Among 11 crystals that contain molybdenum, the target is a longitudinal speed of sound of 5.7 km/s to within 0.1 km/s. Calculations use EAM in LAMMPS and treat one candidate at a time.

The following table gives the known mean atomic mass of every candidate.

\begin{tabular}{lrr}
\hline
candidate & structure & mean atomic mass (u) \\
\hline
TaW4Mo3 & Pm & 150.5 \\
W3Mo5 & P2/m & 128.9 \\
TiTaAlMo & F-43m & 87.9 \\
WMo & Cmme & 139.9 \\
TaW2Mo & Cmm2 & 161.1 \\
TiMo3 & R-3m & 83.9 \\
Ta5Mo & Cmmm & 166.8 \\
Ti3Mo & Fm-3m & 59.9 \\
NiMo2 & I4/mcm & 83.5 \\
TaW3Mo2 & Amm2 & 154.1 \\
Ta3WMo2 & Amm2 & 153.1 \\
\hline
\end{tabular}

The search draws on a trend seen earlier for crystals that contain molybdenum: a higher mean atomic mass mostly comes with a lower longitudinal speed of sound.

We start with Ti3Mo: 5.9 km/s.

Too high. Next is NiMo2, whose mean atomic mass is higher at 83.5 u. Result: 6.5 km/s.

The result for NiMo2 moved away from the target, against the rule of thumb, so the mean atomic mass is not all that counts. The search continues. Since the value is above the target, the next candidate has a higher mean atomic mass: WMo at 139.9 u, giving 5.7 km/s.

This crystal meets the target of 5.7 km/s, and the search stops here.